## Biaxial strain in the (001) plane needed for a target strain normal to the plane of SnSiO4 (I4_1md)

This search varies the biaxial strain in the (001) plane for SnSiO4 (I4_1md). The target strain normal to the plane is −0.7 %, within 0.1 %. Each run is a calculation with r2SCAN in VASP. Only the settings -2.4, -1.2, +1.2 and +2.4 % can be computed.

The first run, at −1.2 %, gives 0.7 %.
Result so far: too high. From physics, a crystal that is stretched in a plane usually gets thinner across it. The search therefore continues with +1.2 %, which gives −0.6 %.
The target −0.7 % is met within the tolerance. The search ends here.